# A crystal with the wanted volume per atom among crystals that contain sulfur

The question was which of 16 crystals that contain sulfur has a volume per atom of 30.2 Å³, within 0.5 Å³. I calculated the volume per atom one candidate at a time with r2SCAN+rVV10 in VASP. For guidance I had the mean atomic mass of all candidates already, as in this table.

| candidate | structure | mean atomic mass (u) |
|---|---|---|
| Re2SeS3 | P3m1 | 91.3 |
| ZnHg4S5 | R3m | 102.8 |
| Y2Te2S | R-3m | 93.0 |
| Ge4Te3S | Pm | 88.2 |
| GaInS2 | P-3m1 | 62.2 |
| Pb2TeS | P4/mmm | 143.5 |
| PtSnS4 | P-3m1 | 73.7 |
| MgSnP2S6 | C2 | 39.7 |
| Ge2Sn2Te2SeS | Pm | 93.6 |
| NbNiS4 | P-6m2 | 46.6 |
| PdS2 | Pa-3 | 56.8 |
| Ga2SeS | R3m | 62.6 |
| NbS2 | R-3m | 52.3 |
| PtSn3SeS7 | P3m1 | 71.2 |
| TaS2 | R-3m | 81.7 |
| BiSbS3 | R3m | 85.4 |

Among crystals that contain sulfur, a higher mean atomic mass has mostly gone with a larger volume per atom in earlier results. That steered which candidate I picked next. I started with TaS2, which gave 19.9 Å³. With the result too low, Pb2TeS came next because of its higher mean atomic mass (143.5 u). It gave 30.6 Å³. That puts it within the tolerance, so I stopped the search with this crystal.